### Search for the strain along [11-20] under uniaxial stress that gives W3MoTe8 (P-6m2) the wanted density

Here the question is at what strain along [11-20] under uniaxial stress the density of W3MoTe8 (P-6m2) comes to 9.004 g/cm³ within 0.010 g/cm³, and it is answered by rev-vdW-DF2 calculations run in VASP. Runs are restricted to -2.4, -1.2, 0, +1.2 and +2.4 %.

A value of 9.075 g/cm³ is obtained in the first run, at 0 %. So far the result is too high, and stretching a crystal usually lowers its density. The search therefore moves to +2.4 %, where the value is 8.950 g/cm³.

A straight line through the last two runs reaches the target at about +1.4 %. The nearest available setting is +1.2 %, which gives 9.011 g/cm³. This lies within the tolerance, so the search ends here.